This study searches for the strain along [001] under uniaxial stress that brings the mean nearest-neighbour distance of Ta5NbC2N4 (Cm) to 2.103 Å, to within 0.001 Å, using PET-OMat-S calculations in UPET 0.3.1. Only the settings -1.5, 0, +1.5 and +3 % were available for the runs.

We start at 0 %, where the calculation yields 2.110 Å. At this point the result is too high. It is known that stretching a crystal usually moves its atoms apart. This points the search toward -1.5 %, where the value is 2.103 Å. This is within the tolerance of the target, so the search ends here.